Adjusting biaxial strain in the (001) plane to set the volume per atom of SrHF (half-Heusler)

For SrHF (half-Heusler), the biaxial strain in the (001) plane giving a volume per atom of 16.55 Å³, within 0.03 Å³, was sought. The runs used LAK in VASP. Runs were available for -1.5, -0.75, 0, +0.75 and +1.5 %, and only for these.

The run at -0.75 % came first and yielded 16.41 Å³. The value so far was too low. Because stretching a crystal usually gives it more volume, the next run used +0.75 %, which gave 16.73 Å³. Taking a straight line through the previous two runs, the target lay at about -0.09 %. 0 % was the nearest setting available and gave 16.57 Å³. The search ended here, since the result was within the tolerance.